We search 8 oxygen interstitials in crystals that contain silicon for one whose defect formation energy equals -2.29 eV within 0.20 eV. Each candidate requires a calculation with PBE, carried out in GPAW.

Values of the maximum shift of a host atom from earlier calculations are available for all candidates and are listed below.

\begin{tabular}{lrrr}
\hline
candidate & crystal structure & defect & max. shift of a host atom (Å) \\
\hline
SiC & P6\_3mc & O interstitial, −0.75\% biaxial strain in the (0001) plane, cell of 33 atoms & 0.466 \\
SiGe2Sn & P-4m2 & O interstitial, cell of 33 atoms & 0.580 \\
Si & diamond & O interstitial, cell of 33 atoms & 0.414 \\
SiGe & Pm & O interstitial, cell of 33 atoms & 0.537 \\
SiGe5N8 & R-3m & O interstitial, cell of 29 atoms & 0.632 \\
SiGe2 & P3m1 & O interstitial, cell of 37 atoms & 0.531 \\
SiGe3O8 & Cmmm & O interstitial, cell of 25 atoms & 0.685 \\
Si4Ge3C & P-43m & O interstitial, cell of 33 atoms & 0.649 \\
\hline
\end{tabular}

For oxygen interstitials in crystals that contain silicon, earlier results indicate that a larger maximum shift of a host atom mostly goes with a higher defect formation energy, and the choice of candidates is guided by this.

The calculation for the O interstitial in Si4Ge3C, the first candidate, yields -1.83 eV. Too high. We move to a smaller maximum shift of a host atom and take the O interstitial in SiGe5N8, whose maximum shift of a host atom is 0.632 Å. The result is 2.37 eV. The calculation for the O interstitial in SiGe5N8 does not follow the rule of thumb, since it moved away from the target. The maximum shift of a host atom alone is therefore not decisive, and the search continues. Since the value lies above the target, the O interstitial in Si follows, with its smaller maximum shift of a host atom of 0.414 Å. It yields -2.27 eV. With this value the target of -2.29 eV is met within the tolerance, and this crystal is taken as the one sought.